**How to set the pressure so that TaAs (I4_1md) reaches a chosen lattice parameter c**

We want the pressure at which TaAs (I4_1md) has a lattice parameter c of 11.56 Å, give or take 0.02 Å. The runs below use optB88-vdW in CP2K 2026.2. For this one, runs can be done at 0, 4, 8 and 12 GPa and nowhere in between.

The first run, at 0 GPa, gives 11.79 Å. At this point the result is too high. The physics helps here: pressure usually shortens the lattice parameters. So 4 GPa is the sensible next step, and it returns 11.68 Å.

Drawing a straight line through the last two points puts the target near 8.4 GPa. The closest setting I can use is 8 GPa, and it gives 11.57 Å. The result is within the tolerance around the target, which ends the search after three runs.

For reference, here are all the runs described above, in the order they were made:

| pressure (GPa) | c (Å) |
|---|---|
| 0 | 11.79 |
| 4 | 11.68 |
| 8 | 11.57 |